## Screening crystals that contain germanium by shear modulus

Among 9 crystals that contain germanium, we look for a crystal whose shear modulus equals 99.2 GPa within 1.0 GPa. Each candidate is calculated in turn with SevenNet-0 in SevenNet.

The table below lists the formation energy of each candidate from earlier calculations.

```json
[
  {"candidate": "Sc2GeTe4", "structure": "I-4m2", "formation energy (eV/atom)": -0.85},
  {"candidate": "Si3Ge8Sn3", "structure": "Cm", "formation energy (eV/atom)": 0.05},
  {"candidate": "Si5Ge8Sn6C", "structure": "Pm", "formation energy (eV/atom)": 0.21},
  {"candidate": "Sc2Al2GeC2", "structure": "R3m", "formation energy (eV/atom)": -0.12},
  {"candidate": "Si2Ge2Sn", "structure": "Cm", "formation energy (eV/atom)": 0.05},
  {"candidate": "Ti3Co3Si2Ge", "structure": "P-6", "formation energy (eV/atom)": -0.78},
  {"candidate": "BaSrGe2O6", "structure": "P4/mmm", "formation energy (eV/atom)": -2.17},
  {"candidate": "SiGe6Pb", "structure": "Amm2", "formation energy (eV/atom)": 0.10},
  {"candidate": "IrRuSiGe", "structure": "Pmn2_1", "formation energy (eV/atom)": -0.52}
]
```

In earlier results for crystals that contain germanium, the shear modulus is mostly lower where the formation energy is higher. This guides which candidate we examine next.

The search begins with Si5Ge8Sn6C, which yields 18.0 GPa. The value falls short of the target, and we choose BaSrGe2O6, whose formation energy is lower at -2.17 eV/atom. It gives 99.1 GPa. This crystal therefore matches the target of 99.2 GPa, and the search stops after two runs.